The task is set for Lu2S3 (R-3c). At which share of S replaced by O does its mean nearest-neighbour distance come to 2.180 Å, within 0.008 Å? Calculations with PBEsol in VASP are used to answer this. Available settings: 0, 16.7, 66.7, 83.3 and 100 %. No other settings can be run.

At 0 %, a first value of 2.628 Å is obtained. Too high a value was returned by the first run. That run had been made at an extreme setting. For this reason the remaining candidates all lie on one side, and 66.7 % is taken next. The result is 2.291 Å. From a linear estimate, the target is expected near 89 %. So 83.3 % is used, as the closest setting. The result is 2.197 Å. The step went the right way. It fell short, so 100 % is taken next. It gives 2.178 Å. This lies within the tolerance of the target. The search is finished after four runs.

For reference, the runs are tabulated below in the sequence in which they were performed.

```
share replaced (%)  mean nearest-neighbour distance (Å)
0                                                 2.628
66.7                                              2.291
83.3                                              2.197
100                                               2.178
```